Target: a mean nearest-neighbour distance of 2.2286 Å (tolerance 0.0007 Å) for TiMoSiC (R3m), adjusted through the shear strain between [11-20] and [1-100]. Method: PBEsol, VASP 6.6.1. Calculations are available only at 0, +1.2, +2.4 and +3.6 %.

Starting at 0 %, the calculation gives 2.2336 Å.
A value that is too high at the very end of the range leaves only the settings on one side to be tried, and the search accordingly moved to +2.4 %, where the result was 2.2241 Å.
The last two results, connected by a straight line, meet the target at about +1.3 %. At +1.2 %, the closest available setting, the result is 2.2288 Å.
This is within the tolerance, and the search ends after three runs.